We want to find, among 10 crystals of space group Fm-3m, a crystal with an elastic constant C44 of 69.11 GPa, allowing 2.00 GPa either way. The elastic constant C44 is calculated for one candidate after another with MACE-MPA-0 in MACE 0.3.16. Here is the mean nearest-neighbour distance for each candidate, as found in earlier calculations.

| candidate | mean nearest-neighbour distance (Å) |
|---|---|
| Cd6Mo | 3.003 |
| K2ZrRuO6 | 2.148 |
| Ba2LuNbO6 | 2.237 |
| K2TaI6 | 3.083 |
| BaCaHf2O6 | 2.249 |
| Ba2ZrTiSe6 | 2.762 |
| Sr2HfFeO6 | 2.154 |
| Li6MgCl8 | 2.555 |
| ScPb2AsO6 | 2.090 |
| BaSrPb2O6 | 2.339 |

When we look at earlier results for crystals of space group Fm-3m, a larger mean nearest-neighbour distance tends to go with a lower elastic constant C44. That gives us a sensible way to choose.

Starting with BaSrPb2O6, we get an elastic constant C44 of 44.26 GPa. Too low. The next candidate should have a smaller mean nearest-neighbour distance, so we take ScPb2AsO6, at 2.090 Å, and get 68.05 GPa. This lies within the tolerance, so the search ends with this crystal.